**Volume per atom of SiGeO4 (Cmmm) as a function of strain along [010] under uniaxial stress**

Calculations with rigid-ion Morse in LAMMPS are used to find the strain along [010] under uniaxial stress at which SiGeO4 (Cmmm) has a volume per atom of 9.009 Å³, within 0.010 Å³. The available settings are limited to 0, +1, +2 and +3 %.

At +3 %, a value of 9.042 Å³ is obtained in the first run.

The value obtained so far is too high. Since stretching a crystal usually gives it more volume, +2 % was run next, and 8.982 Å³ was obtained. The search ends without a setting being found. The results for +2 % and +3 %, which are neighbours among the available settings, enclose 9.009 Å³, yet both lie outside the tolerance. +2 % comes closest, at 8.982 Å³. By linear interpolation, 9.009 Å³ would be reached at about +2.5 %.